For SrZr2PbO6 (I-42m) we search for the biaxial strain in the (001) plane that gives a volume per atom of 14.25 Å³ within 0.06 Å³. Each run is a PBEsol calculation in VASP. Runs are possible only at -3, -1.5, 0, +1.5 and +3 %.

We start at 0 % and get 13.84 Å³. The value so far is too low. Since stretching a crystal usually gives it more volume, the next setting to try is +1.5 %, which gives 14.14 Å³. The last step went the right way but not far enough, so we go further, to +3 %. It gives 14.45 Å³. We stop here with no setting that works. The results for +1.5 % and +3 % lie on either side of 14.25 Å³, and these two settings are next to each other, so there is nothing in between to try. Neither is within the tolerance. The closest is +1.5 %, giving 14.14 Å³, and a straight line between the two results crosses the target at about +2.0 %.

Below is the full list of runs, in the same order as they were made.

```
strain (%)  volume per atom (Å³)
0                          13.84
1.5                        14.14
3                          14.45
```